## Matching a target surface energy within films with (010) faces

Among 10 films with (010) faces, one with a surface energy of 0.755 J/m² is sought. The tolerance is 0.100 J/m². Calculations use PBEsol in GPAW 26.7.0 and cover one candidate per run. Input data: the mean nearest-neighbour distance of each candidate, from earlier calculations.

<table>
<tr><th>candidate</th><th>crystal structure</th><th>film</th><th>mean nearest-neighbour distance (Å)</th></tr>
<tr><td>YTlBr4(010)</td><td>Cmmm</td><td>10.5 Å</td><td>2.85</td></tr>
<tr><td>FeNiB2(010)</td><td>Pmc2_1</td><td>11.7 Å</td><td>1.93</td></tr>
<tr><td>HfNb2MoC4(010)</td><td>C2/m</td><td>7.9 Å</td><td>2.11</td></tr>
<tr><td>Ge2TeS(010)</td><td>Cm</td><td>17.9 Å</td><td>2.54</td></tr>
<tr><td>MnCd2S3(010)</td><td>Imm2</td><td>12.1 Å</td><td>2.41</td></tr>
<tr><td>LiC(010)</td><td>Immm</td><td>9.6 Å</td><td>1.71</td></tr>
<tr><td>ScCu(010)</td><td>Cmcm</td><td>9.9 Å</td><td>2.64</td></tr>
<tr><td>ScOF(010)</td><td>P2_1/c</td><td>5.1 Å</td><td>1.95</td></tr>
<tr><td>SiGeSn2(010)</td><td>Cm</td><td>5.5 Å</td><td>2.71</td></tr>
<tr><td>WP2(010)</td><td>Cmc2_1</td><td>11.1 Å</td><td>2.28</td></tr>
</table>

Earlier results for films with (010) faces show a trend. Those with a larger mean nearest-neighbour distance mostly have a lower surface energy. This guides the choice of candidates.

YTlBr4(010) is calculated first. It gives 0.028 J/m².

The value lies below the target. So the next candidate should have a smaller mean nearest-neighbour distance. ScCu(010) is chosen, at 2.64 Å. Its result is 1.294 J/m².

A linear estimate from the last two results gives a mean nearest-neighbour distance of about 2.73 Å. The closest remaining candidate is SiGeSn2(010), with 2.71 Å. Its result is 0.418 J/m².

After three runs, the search is closed without a result. By the guiding rule and the values obtained, the wanted crystal should have a mean nearest-neighbour distance between 2.64 Å and 2.71 Å. No remaining candidate has a mean nearest-neighbour distance in that range. The nearest value came from SiGeSn2(010), at 0.418 J/m².